The aim here is to find the share of Cu replaced by Ni at which AlCu (C2/m) has a volume per atom of 13.73 Å³, within 0.05 Å³. The volume per atom was calculated with SevenNet-0 in SevenNet. Runs could be performed only at 0, 20, 60, 80 and 100 %.

Starting at 80 %, we obtain 13.25 Å³.

This falls short of the target. A second run, at 20 %, is needed to see which way the value moves, and it gives 13.74 Å³.

With this, the target of 13.73 Å³ is met within the tolerance, and the search is finished after two runs.